**SiC (zinc blende): adjusting the biaxial strain in the (001) plane to match a given volume per atom**

Let us find the biaxial strain in the (001) plane at which SiC (zinc blende) reaches a volume per atom of 10.48 Å³, to within 0.01 Å³. We try settings one at a time, calculating each with UPET at the PET-MAD-S 1.6 level. Keep in mind that results can be obtained for -0.5, 0, +0.5 and +1 % only, so those are the settings we can check.

Our first try is at 0 %, and it comes out at 10.35 Å³. The value so far is too low. Since stretching a crystal usually gives it more volume, the next setting should be +1 %. It gives 10.48 Å³. That meets the target: at +1 %, the value is 10.48 Å³, which is close enough to 10.48 Å³. The search took two runs.